**Volume per atom across crystals of space group I-4m2 that contain selenium and choice of a crystal with the wanted value**

Using GPAW with LDA, the volume per atom was computed candidate by candidate to find which of 11 crystals of space group I-4m2 that contain selenium comes to 26.74 Å³ within 0.20 Å³.

The table that follows gives the mean atomic mass of each candidate, known in advance.

```
candidate	mean atomic mass (u)
GeBi2Te2Se2	129.1
GeBiSbSe4	102.8
Zn2CdTe2Se	96.2
GeBi2Se4	115.2
ZnCd2SeS2	72.2
SnPbTeSe	133.1
In2CuAsSe2	87.7
Zn2CdSeS2	64.4
Zn2HgTe2Se	110.9
Sc2GeTe2Se2	82.2
ZnHg2SeS2	101.6
```

Earlier results for crystals of space group I-4m2 that contain selenium show that those with a higher mean atomic mass mostly have a larger volume per atom. This trend guided the choice of candidates.

The first candidate is SnPbTeSe, with a calculated volume per atom of 28.90 Å³. As the value is above the target, Zn2HgTe2Se is chosen next for its lower mean atomic mass of 110.9 u, and it gives 26.87 Å³. The search thus ends with this crystal, which meets the target within the tolerance.